Looking for the pressure that puts the lattice parameter b of ZrTa7C8 (P2/m) at 3.1534 Å to within 0.0010 Å, using PBEsol calculations in GPAW. The available settings are limited to 0, 2.5, 5 and 7.5 GPa, and the answer must be sought among these.

Run 1 at 0 GPa gives 3.1613 Å. The value so far is too high. Since pressure usually shortens the lattice parameters, the next run uses 2.5 GPa, which gives 3.1535 Å. This falls within the tolerance of the target, and the search ends after two runs.